Searching sheets that contain selenium for a chosen minimum direct gap

Candidate by candidate, PBE+D3(BJ) calculations in VASP test 11 sheets that contain selenium for a minimum direct gap within 0.030 eV of 0.611 eV. Each candidate's mean nearest-neighbour distance comes from earlier calculations and appears in the table below.

<table>
<tr><th>candidate</th><th>form</th><th>mean nearest-neighbour distance (Å)</th></tr>
<tr><td>WSeS</td><td>turned 180°, Se over W</td><td>2.45</td></tr>
<tr><td>PtSnSe3S</td><td>2 layers</td><td>2.50</td></tr>
<tr><td>BiSb5Te6Se3</td><td>single layer</td><td>2.98</td></tr>
<tr><td>ScSbTe2Se</td><td>parallel, Se over Te</td><td>2.85</td></tr>
<tr><td>Sb2Te2Se</td><td>parallel, Se over a deeper Te</td><td>2.95</td></tr>
<tr><td>Al2TeSe</td><td>turned 180°, Se over Te</td><td>2.55</td></tr>
<tr><td>Pt2SnSe3S3</td><td>2 layers</td><td>2.45</td></tr>
<tr><td>ScBiTeSe2</td><td>turned 180°, Te over Sc</td><td>2.83</td></tr>
<tr><td>Sb2TeSe2</td><td>parallel, Se over Te</td><td>2.90</td></tr>
<tr><td>Pt4SnSe10</td><td>single layer</td><td>2.53</td></tr>
<tr><td>MoSeS</td><td>parallel, Se over Mo</td><td>2.45</td></tr>
</table>

Among sheets that contain selenium, a larger mean nearest-neighbour distance mostly goes with a smaller minimum direct gap, according to earlier results. The search uses this to pick its next candidate.

The first candidate is Sb2TeSe2, and its minimum direct gap comes out at 0.523 eV. To raise the value, we try ScSbTe2Se, with a mean nearest-neighbour distance of 2.85 Å, which is smaller. It returns 0.605 eV. That matches the target of 0.611 eV, and the search ends after two runs.